The question was at which share of Te replaced by O ZnTe (zinc blende) would have a mean nearest-neighbour distance of 2.6509 Å, to within 0.0300 Å. Calculations with PET-OMAD-S in UPET 0.3.1 were used to answer it. We were able to run the calculations at 0, 25, 75 and 100 % and at no other settings.

The first run, at 100 %, gave 1.9713 Å. With the first result too low at the outermost setting, only one direction was left to search. I then ran 75 %, and it gave 2.0981 Å.

Moving in the same direction, the next run was made at 0 %, further on than before. It gave 2.6301 Å. This was within the tolerance of the target, so the search ended.